Which share of Al replaced by Ga gives Al2AsP (Pmc2_1) the desired lattice parameter b

We ask at which share of Al replaced by Ga the lattice parameter b of Al2AsP (Pmc2_1) reaches 6.7908 Å, within 0.0020 Å. PBEsol calculations in VASP answer this. Calculations are available only at 0, 25, 50, 75 and 100 %.

Run one uses 75 % and gives 6.7816 Å. This is too low. One run does not show which way to go. A second run at 100 % gives 6.7708 Å. The last two runs suggest, by a straight line, about 54 %. The closest setting we can use is 50 %. It yields 6.7900 Å. This is within the tolerance of the target, so the search stops.